## Search over pressure for a given lattice parameter c of Bi2Te2S (R3m)

The question is which pressure brings the lattice parameter c of Bi2Te2S (R3m) to 28.75 Å, with a tolerance of 0.09 Å. It is answered with PBE+D3(BJ) calculations in GPAW. No runs can be made at settings other than 0, 1.5, 3 and 4.5 GPa.

Starting at 3 GPa, the result is 28.21 Å. The last result is too low. Given that pressure usually shortens the lattice parameters, the search moves to 1.5 GPa. This setting yields 28.53 Å. From a straight line through the two latest points, the target lies at about 0.5 GPa. At 0 GPa, the nearest setting, the result is 29.00 Å. No setting meets the target. 0 GPa and 1.5 GPa are neighbouring settings whose results bracket 28.75 Å, but neither lies within the tolerance. The closer one is 1.5 GPa, with 28.53 Å. A straight line between the two results reaches 28.75 Å at about 0.8 GPa.

For reference, all runs are tabulated below in the order of execution.

```
pressure (GPa)  c (Å)
3               28.21
1.5             28.53
0               29.00
```